The aim is a density of 5.075 g/cm³ for SnSeS (Cm), within 0.010 g/cm³, and the biaxial strain in the (001) plane needed for it is determined by calculation (r2SCAN+D3(BJ), VASP). For this question, results can be obtained at -2, -1, 0, +1 and +2 % only.

A first run was made at 0 %, giving 5.142 g/cm³.

The result so far is too high. Given that stretching a crystal usually lowers its density, the appropriate next setting is +2 %, and the value obtained with it is 5.018 g/cm³.

A straight line through the last two runs reaches the target at about +1.1 %. The nearest available setting, +1 %, was run next and gave 5.077 g/cm³.

The result lies within the tolerance of the target, and no further runs are made. In total, three runs were required.